# WMo3Te8 (Imm2): setting the volume per atom by biaxial strain in the (010) plane

Target: a volume per atom of 26.283 Å³ for WMo3Te8 (Imm2), within 0.050 Å³. The setting varied is biaxial strain in the (010) plane, and each run uses rVV10 in the unnamed code. The choice of setting is confined to -2.4, -1.6, -0.8 and 0 %.

The search starts at 0 %, which gives 26.596 Å³. Because stretching a crystal usually gives it more volume, a value that is too high points towards −1.6 %. That setting yields 25.996 Å³. Drawing a straight line through the last two results gives about −0.83 %, so the next run is at −0.8 %, the nearest setting. It gives 26.295 Å³. The search ends at −0.8 %: 26.295 Å³, within tolerance, after three runs.